Using GLLB-SC in GPAW, the minimum direct gap is calculated candidate by candidate until one of the 16 crystals of two elements comes within 0.300 eV of 6.860 eV. The geometries come from an earlier relaxation with r2SCAN+D3(BJ).

Already available for all candidates is the mean atomic mass, given in this table.

```
candidate,structure,mean atomic mass (u)
SbI3,P6_3,126
Sb2S3,Pnma,68
AlSe,P-6m2,53
HgI2,P4_2/nmc,151
AlSe,C2/m,53
Te3Cl2,P2_1/c,91
SnF4,I4/mmm,39
SnCl4,P-43m,52
GaS,C2/m,51
BaO,P4/nmm,77
BeCl2,Ibam,27
HfCl4,P2/c,64
PF5,P6_3/mmc,21
SnS2,P6_3mc,61
TeCl2,rutile,66
GaS,P-6m2,51
```

Within crystals of two elements, earlier results point to a smaller minimum direct gap for those with a higher mean atomic mass, in most cases. This serves as a guide in the search. The search begins with BeCl2, which gives 10.576 eV. Since the value is above the target, a candidate with a higher mean atomic mass is chosen: TeCl2, at 66 u. Its result is 1.956 eV. Drawing a straight line through the last two points, the target lies near a mean atomic mass of 44 u. The closest candidate left is SnF4, at 39 u, with a result of 6.989 eV. With this result, the search has found its crystal.